This search determined the biaxial strain in the (001) plane at which the strain normal to the plane of AlGa3As2N2 (Cmm2) equalled 2.2 % within 0.2 %, using PBEsol in VASP. The runs were restricted to the following settings: -2, -1, +1 and +2 %.

A first calculation at +1 % yielded −1.2 %. It was known that a crystal that is stretched in a plane usually gets thinner across it. As the value was too low, −1 % was chosen next, and it gave 1.2 %.

The straight line through the two most recent results crossed the target near −1.8 %. At −2 %, the nearest available setting, the result was 2.3 %. The result lay within the tolerance around the target of 2.2 %, so no further run was made.